Using r2SCAN in the unnamed plane-wave code, I searched for the shear strain ε_xz at which Ti (hcp) has an energy above the undeformed crystal of 2.0 meV/atom, within 0.2 meV/atom. Keep in mind that calculations could only be done for +0.29, +0.57, +0.86, +1.14, +1.43, +1.71 and +2 %.

At +0.57 %, the first calculation comes out at 0.3 meV/atom. So far the result is too low, and the energy rises as the crystal is deformed further. That points to +1.14 %, and running it gave 1.3 meV/atom. Continuing in the same direction to +1.43 % gives 2.1 meV/atom. With that, the target is met within tolerance and no further runs are needed.